Which of 10 crystals that contain oxygen has a density of 4.9 g/cm³, within 0.1 g/cm³? The density is calculated with MACE-MPA-0 in MACE 0.3.16, one candidate at a time. The following table lists the mean atomic mass of each candidate, which is already known.

```
candidate  structure  mean atomic mass (u)
SiO2            Ama2                    20
Ga2Ge2O7       Fd-3m                    36
Ag2SnPbO4      P-6m2                    76
HfSiO4          Cmmm                    45
RbLaSn2O6      I-42m                    56
AlGaAg2O4      P-6m2                    47
ScInCu2O4      P-3m1                    44
K2NbSbO6        Pmm2                    39
Mg6ZnO7         R-3m                    23
TaBiO4      I4_1/amd                    76
```

The choice is guided by earlier results for crystals that contain oxygen: in these, a higher mean atomic mass mostly accompanies a higher density.

Starting with ScInCu2O4, the result is 5.3 g/cm³. Since the result is too high, K2NbSbO6 is chosen next for its lower mean atomic mass of 39 u. The result is 4.9 g/cm³. This crystal fulfils the requirement. No further candidates are examined.